# Finding a crystal with a target ionisation energy among films that contain arsenic

Among 11 films that contain arsenic, which has an ionisation energy of 5.33 eV, within 0.05 eV? To find out, we calculated the ionisation energy of one candidate at a time with r2SCAN in the unnamed plane-wave code.

Earlier calculations give the mean nearest-neighbour distance of every candidate. These values are collected in the table below.

| candidate | crystal structure | film | mean nearest-neighbour distance (Å) |
|---|---|---|---|
| Ga2AsP(11-20) | R3m | 5.9 Å | 2.36 |
| Al3SbAs2(11-20) | P3m1 | 8.3 Å | 2.47 |
| Cs4CdAsP(11-20) | R3m | 15.5 Å | 3.08 |
| GaInAsP(010) | Cm | 4.1 Å | 2.37 |
| KNa2AsO4(100) | I-42m | 14.3 Å | 1.96 |
| AlGa4As5(11-20) | R3m | 6.0 Å | 2.44 |
| CuPbAsO4(001) | P-1 | 15.0 Å | 1.82 |
| AlInSbAs(11-20) | P3m1 | 10.8 Å | 2.54 |
| RuAs2(010) | Pnnm | 12.3 Å | 2.42 |
| Al2GaAs2P(11-20) | P3m1 | 4.0 Å | 2.34 |
| In4AsP3(11-20) | P3m1 | 8.4 Å | 2.53 |

The choice is guided by earlier results for films that contain arsenic: those with a larger mean nearest-neighbour distance mostly have a lower ionisation energy.

Starting with Cs4CdAsP(11-20), we obtain an ionisation energy of 2.38 eV.

This is below the target, so we turned to Al2GaAs2P(11-20), whose mean nearest-neighbour distance of 2.34 Å is smaller. Its result is 5.89 eV.

A linear estimate from the last two results places the target near a mean nearest-neighbour distance of 2.46 Å. The closest remaining candidate is Al3SbAs2(11-20), at 2.47 Å, which gives 5.36 eV.

This crystal therefore meets the requirement, and no further candidates need to be calculated.